At which pressure does Ca3WO6 (R-3) attain a volume per atom of 12.43 Å³, within a tolerance of 0.07 Å³? Calculations with PBEsol in SIESTA are used to answer this. The set of admissible settings is restricted to 0, 4, 8 and 16 GPa.

The first run, at 0 GPa, gives 13.81 Å³.

With the value too high, the relation that pressure lowers the volume per atom determines the side on which to continue. The run at 8 GPa returns 13.00 Å³.

On a linear estimate from the last two runs, the target lies near 13.6 GPa. The closest setting available is 16 GPa, and the result there is 12.39 Å³.

The result matches the target within the tolerance, and the workflow stops after three runs.